### Search over share of Ta replaced by Cr for the volume per atom of Ta5NbC6 (Pmmm)

Calculations with PBEsol in VASP were used to find the share of Ta replaced by Cr at which the volume per atom of Ta5NbC6 (Pmmm) came to 10.367 Å³, to within 0.100 Å³. Runs were available for 0, 40, 60, 80 and 100 %, and only for these.

The first run, at 80 %, gave 9.325 Å³. Since the result was too low and a single run gave no direction, a second run followed at 60 %. The result was 9.990 Å³. From the last two runs, a linear estimate placed the target near 49 %. Since 40 % was the closest available setting, it was used, giving 10.328 Å³. Since this met the target within the tolerance, the search was complete after three runs.